Among 11 crystals that contain arsenic, a crystal with a mean nearest-neighbour distance of 2.5785 Å ± 0.0300 Å is sought. Candidates are calculated one by one with PBEsol in GPAW.

For all candidates the mean atomic mass is available in advance, as listed below.

| candidate | mean atomic mass (u) |
|---|---|
| KHgAs (P6_3/mmc) | 104.87 |
| Ce2GaSb4As (Cmmm) | 113.99 |
| TaZn2BAs4 (I-4) | 77.78 |
| Al3Ga2BAs6 (P31m) | 56.73 |
| Li9Sb2As (Cmcm) | 31.74 |
| Y2TlAs3 (P-6m2) | 101.16 |
| As2Se5 (Fdd2) | 77.81 |
| In4As3N (Pm-3m) | 87.26 |
| BaZnAsF (P4/nmm) | 74.16 |
| Al3GaB2As6 (P31m) | 51.82 |
| BaInAs (P6_3/mmc) | 109.02 |

Trend for crystals that contain arsenic from earlier results: higher mean atomic mass, mostly larger mean nearest-neighbour distance. The search follows this trend.

Starting with In4As3N gives 2.7306 Å. Since the result exceeds the target, the search turns to BaZnAsF, whose mean atomic mass is lower, at 74.16 u. Its result is 2.5944 Å. This crystal satisfies the tolerance for the target value 2.5785 Å, which ends the search after two runs.